## Biaxial strain in the (0001) plane needed for a chosen volume per atom in AlInAs2 (R3m)

The question is which biaxial strain in the (0001) plane gives AlInAs2 (R3m) a volume per atom of 26.7 Å³, within 0.1 Å³. It was answered by calculations with optB88-vdW in VASP 6.6.1. Bear in mind that we can only look at -1, 0, +1 and +2 %, since those are the settings for which runs can be done here.

At 0 %, the starting point, the result is 26.3 Å³.

The value so far is too low. Since stretching a crystal usually gives it more volume, the next setting to try is +1 %, which gives 26.7 Å³. That meets the target within the tolerance, which ends the search after two runs.